The aim was to find the thickness of a film with (001) faces at which the band gap of MgO (rock salt) came to 4.15 eV, within 0.02 eV. The runs used r2SCAN in VASP 6.6.1. The atomic positions and cells came from an earlier relaxation with PBE. Only a fixed set of settings was available for the simulations: 4.2, 8.5, 12.7 and 17 Å.

The first run, at 12.7 Å, gave 4.24 eV. Too high, and with only one point the direction was unknown. A second run at 4.2 Å gave 3.93 eV. With the target somewhere between 4.2 Å and 12.7 Å, a run at 8.5 Å followed. The result was 4.16 eV. The value was within the tolerance of the target, which ended the search after three runs.